Screening crystals of space group R-3m that contain oxygen by minimum direct gap

We search 11 crystals of space group R-3m that contain oxygen for a minimum direct gap of 3.079 eV. The tolerance is 0.090 eV. Candidates are calculated one at a time with r2SCAN+D3(BJ)-ATM in the unnamed plane-wave code. The formation energy of every candidate is known from earlier calculations. Here they are.

| candidate | formation energy (eV/atom) |
|---|---|
| LiAg3O2 | -0.58 |
| CuAg3O2 | -0.24 |
| YAuO2 | -2.47 |
| MgZnO2 | -2.29 |
| AlGaAg2O4 | -1.81 |
| YCuO2 | -2.61 |
| NaYO2 | -3.09 |
| AlGaCu2O4 | -1.90 |
| AlGaAu2O4 | -1.72 |
| YAgO2 | -2.50 |
| Ba2CuO2F | -2.59 |

Earlier results for crystals of space group R-3m that contain oxygen show a trend. Those with a higher formation energy mostly have a smaller minimum direct gap. We use this to guide the choice. We calculate AlGaCu2O4 first. Its minimum direct gap is 2.685 eV. Below the target, so we move to a lower formation energy. MgZnO2 (-2.29 eV/atom) yields 3.026 eV. This crystal is the one sought. The search took two runs.